For HfBiCl (single layer), the biaxial strain in its plane is varied until the maximum zone-centre phonon frequency without LO shift reaches 267.4 cm⁻¹ within 0.6 cm⁻¹. Each run is a PBE calculation in GPAW 26.7.0. Results are available for 0, +1, +2 and +3 %, and nowhere in between.

At 0 %, the starting run gives 278.3 cm⁻¹. With the first run at an extreme setting and a result above the target, there is no room to go further out. The search continues with +1 % and obtains 274.9 cm⁻¹. A linear estimate from the previous two runs gives about +3.2 %. Next comes +3 %, the nearest available setting, with 267.2 cm⁻¹. This is within the tolerance, so the search ends here.